At which biaxial strain in the (001) plane does the density of InSnTe2 (P4/mmm) come to 6.527 g/cm³, within a tolerance of 0.005 g/cm³? This is established through calculations with r2SCAN using VASP. Only the settings -1, -0.5, 0, +0.5 and +1 % are accessible to calculation.

At 0 %, the first run produces a value of 6.477 g/cm³.

The result so far is too low. The relation that stretching a crystal usually lowers its density determines the side on which the search continues, and the calculation at −0.5 % yields 6.512 g/cm³.

The last run approached the target but did not reach it. Continuing in the same direction, a calculation at −1 % returns 6.524 g/cm³.

With this result the target of 6.527 g/cm³ is met within the tolerance, and the search is complete.